Finding the biaxial strain in the (001) plane that gives Ti2WMoCN (Imm2) a target density

The question is at which biaxial strain in the (001) plane the density of Ti2WMoCN (Imm2) reaches 8.72 g/cm³, within 0.01 g/cm³. I answered it with PBE calculations in Quantum ESPRESSO. The only settings I can do runs at are 0, +0.5, +1 and +1.5 %.

First I tried 0 %. That gives 8.77 g/cm³.

So far the value is too high. We know that stretching a crystal usually lowers its density, so the next setting I tried was +0.5 %. It gave 8.73 g/cm³.

This is close enough to 8.72 g/cm³, so no further runs were needed.